**Screening crystals of four elements by volume per atom**

This search covers 12 crystals of four elements. The goal is a volume per atom of 18.951 Å³, within 0.400 Å³. Each candidate is calculated in turn with PBE in VASP. Below is the mean atomic mass of each candidate, known before the search.

```
candidate             mean atomic mass (u)
ZnCdSn2O4 (Imm2)                      59.9
ZnFeCoSi (F-43m)                      52.1
AlGa3Sb3N (P3m1)                      76.9
LaFeBiO (P4/nmm)                     104.9
Cr3NiB2C (Cmcm)                       35.5
InNiCuSb (P2_1)                       89.7
HfSi2GeO8 (P3)                        36.3
Tm2Mn12GaGe11 (P6mm)                  71.8
BaSr2Hf3O9 (Cmmm)                     66.1
Rb3Ta2NbO9 (P-3m1)                    57.0
Al3AsP2O12 (C2)                       22.8
Li2AlAuN2 (Pmn2_1)                    44.3
```

Earlier results for crystals of four elements show a trend. Those with a higher mean atomic mass mostly have a larger volume per atom. This trend guides the choice of candidates. The first crystal tried is LaFeBiO, with a volume per atom of 21.461 Å³. This lies above the target. Next is AlGa3Sb3N, whose mean atomic mass is lower, at 76.9 u. Its result is 25.546 Å³. The result for AlGa3Sb3N moved away from the target, against the rule of thumb. So the mean atomic mass is not all that counts. The search goes on. Since the value is too high, we choose Li2AlAuN2, with a lower mean atomic mass of 44.3 u, and obtain 12.056 Å³. A straight line through the last two results puts the target at a mean atomic mass of about 61.0 u. Of the crystals left, ZnCdSn2O4 comes nearest, with 59.9 u. It gives 18.637 Å³. This matches the target of 18.951 Å³ within the tolerance. The search ends with this crystal.